Calculations with PET-MAD-S 1.6 in UPET 0.3.1 are used to find a share of Al replaced by In for Al5GaN6 (P31m). At that setting, the lattice parameter a should equal 5.9039 Å within 0.0300 Å. Calculations are available only at the following settings: 0, 20, 60, 80 and 100 %.

At 0 %, the starting point, the value is 5.4017 Å. The value from the first run is too low. That run used the outermost setting, so nothing lies further in that direction. We therefore turn to 60 %, and obtain 5.7713 Å.

A straight line through the last two runs reaches the target at about 82 %. The nearest available setting is 80 %. It gives 5.9080 Å. This lies within the tolerance of the target, so the search ends.

The table below lists all runs described above, in the order in which they were made.

| share replaced (%) | a (Å) |
|---|---|
| 0 | 5.4017 |
| 60 | 5.7713 |
| 80 | 5.9080 |